To find out at which strain along [110] under uniaxial stress the transverse strain of LiMg6GaO8 (P4/mmm) equals -0.494 % within 0.050 %, a series of CHGNet 0.3.0 runs was made in the chgnet package. We only have calculations at -2, -1, +1 and +2 %, so those are the settings to choose from.

We start at +1 %, which gives -0.262 %. So far the result is too high. We know that a crystal that is stretched in one direction usually shrinks across it, so the search moves to +2 %. That run gives -0.508 %. Done: +2 % gives -0.508 %, which meets the target of -0.494 %. In all, the search needed two runs.